The biaxial strain in the (100) plane at which LuOs2Si2 (I4/mmm) attains a strain normal to the plane of 2.8 %, within 0.3 %, is sought through calculations with r2SCAN in VASP 6.6.1. The computed data cover only the settings -3, -1.5, +1.5 and +3 %.

Run one, at +3 %, gives -2.5 %. The value so far is too low. Since a crystal that is stretched in a plane usually gets thinner across it, the next run uses -1.5 %, which gives 1.4 %. By a straight line through the two latest runs, the target lies at about -3.1 %, so -3 % is next, giving 2.7 %. The result matches the target of 2.8 % within the tolerance, so the search ends after three runs.